The aim here is to find the share of Se replaced by Sb at which the distance to the site's neighbours of Se5S (P1) comes to 2.716 Å, within 0.010 Å. Each step is a rev-vdW-DF2 calculation run in VASP 6.6.1. Calculations are available only at 0, 4, 6.67 and 10 %, so the answer has to be one of these settings.

At 4 %, the starting point, the result is 2.684 Å. This is too low, and a single run does not tell us which way to move, so a second run is made at 0 %. It gives 2.454 Å. The last step went the wrong way, so the next run is at 10 %, on the other side. It gives 2.712 Å. This lies within the tolerance, so 2.716 Å counts as reached after three runs in total.